## The strain normal to the plane of Ba2HfTiO6 (Amm2) as a function of biaxial strain in the (001) plane: locating a target value

We look for the biaxial strain in the (001) plane that brings the strain normal to the plane of Ba2HfTiO6 (Amm2) to 0.68 %, allowing a tolerance of 0.10 %. The calculations use MACE-MPA-0+D3(BJ) in MACE. Calculations are available only at -2, -1, +1 and +2 %, so the answer has to be one of these settings.

The first run, at +1 %, gives -0.62 %. At present the result is too low. We know that a crystal that is stretched in a plane usually gets thinner across it, and this points towards -2 %. That setting gives 1.35 %. A linear estimate based on the last two results gives about -1.0 %. The closest setting available is -1 %, and there the result is 0.65 %. This lies within the tolerance, so 0.68 % counts as reached after three runs in total.